Using PBEsol in VASP, we search for the biaxial strain in the (001) plane at which the band gap of SiO2 (P4_12_12) comes to 5.430 eV, allowing a deviation of 0.006 eV. We can run the calculation only at 0, +1.2, +2.4 and +3.6 %.

We start the search at 0 %, which gives 5.552 eV.

With the first run at the outermost setting and its value too high, all remaining settings lie on a single side. The calculation therefore continues with +2.4 %, which yields 5.471 eV.

A linear estimate from the last two runs places the target near +3.6 %. We run at +3.6 %, the closest available setting, and obtain 5.427 eV.

That meets the target: at +3.6 % the value is 5.427 eV, after three runs.